At which biaxial strain in the (11-20) plane does the mean nearest-neighbour distance of MoSiC2 (P3m1) come to 1.928 Å, within 0.002 Å? Calculations with PBEsol, carried out in GPAW, are used to answer this. Calculations can be carried out only at the following settings: 0, +1.5, +3 and +4.5 %.

The first run, at 0 %, gives 1.917 Å.
It is known that stretching a crystal usually moves its atoms apart. As the value so far is too low, the next setting lies on the side this indicates, and the run at +1.5 % gives 1.927 Å.
The target is thus met within the tolerance, and the search concludes after two runs.